For WMo3Se3S5 (Pm) I look for the strain along [010] under uniaxial stress at which the density comes to 6.487 g/cm³, within 0.006 g/cm³, using PBE+D3(BJ) calculations in the unnamed plane-wave code. For this question I work with the settings 0, +1, +2 and +3 % only, because those are the ones at which a run can be done.

My first calculation is at 0 %. It gives 6.570 g/cm³. So far the result is too high, and I know that stretching a crystal usually lowers its density. That points me to +1 %. It gives 6.529 g/cm³. If the value changed linearly, the target would be reached at about +2.0 %. The closest available setting is +2 %. It gives 6.489 g/cm³. That is within the tolerance, so I stop here.